Goal: among 8 crystals of space group P-3, find one whose effective electron mass is 1.119 mₑ within 0.009 mₑ. Method: PBE calculations in VASP, one candidate after another. Before choosing, we collect what is already known. Earlier calculations provide the band gap for each candidate:

```
candidate    band gap (eV)
CaLi2MgP2O8           5.59
Tl2SnAs2S6            0.98
HfTl2As2S6            1.64
K2Sr2Si2O7            3.19
SrLi2MgP2O8           5.71
BaNa2MgN2O8           4.39
BaLi2MgP2O8           5.69
Rb2SnF6               5.18
```

To decide which candidate to try, we use what is known about crystals of space group P-3. Earlier results show that those with a larger band gap mostly have a smaller effective electron mass.

First, CaLi2MgP2O8 is calculated. The result is an effective electron mass of 0.498 mₑ. Too low. Following the rule of thumb, we pick HfTl2As2S6, with a smaller band gap of 1.64 eV. The result is 1.114 mₑ. HfTl2As2S6 meets the target with 1.114 mₑ. The search took two runs.